The share of B replaced by Al at which the mean nearest-neighbour distance of BN (wurtzite) equals 1.671 Å, to within 0.020 Å, is found by calculations in CP2K with PBE+D3(BJ). The set of settings for which results can be obtained is limited to 0, 25, 50, 75 and 100 %.

A first calculation at 0 % returns 1.561 Å. The first run lies at a limit of the range, and its result is too low. Only one direction is left. The run at 25 % gives 1.599 Å. A straight line through the last two runs reaches the target at about 72 %. The nearest available setting is 75 %, which gives 1.731 Å. The linear estimate from the last two runs is about 52 %. The next run is at the nearest setting, 50 %, and gives 1.662 Å. The result lies within the tolerance, and the search stops here, after four runs.